What biaxial strain in the (001) plane gives W3MoO12 (P4) the volume per atom we are after

Calculations with MACE-MPA-0, run in MACE, are used to find the biaxial strain in the (001) plane that brings the volume per atom of W3MoO12 (P4) to 14.046 Å³, allowing 0.030 Å³ either way. Any answer has to come from a short list, since runs are available at -1.5, -0.75, 0, +0.75 and +1.5 % and nowhere in between.

We begin at 0 %, which yields 14.376 Å³. So far the value is too high. Since stretching a crystal usually gives it more volume, the next setting to try is -0.75 %, which gives 14.212 Å³. The linear estimate from the two latest runs is about -1.51 %. Running at -1.5 %, the nearest possible setting, gives 14.050 Å³. This falls within the tolerance of the target, and the search ends after three runs.

Below, the runs are listed one by one, in the same order as they were performed.

```
strain (%)  volume per atom (Å³)
0                         14.376
-0.75                     14.212
-1.5                      14.050
```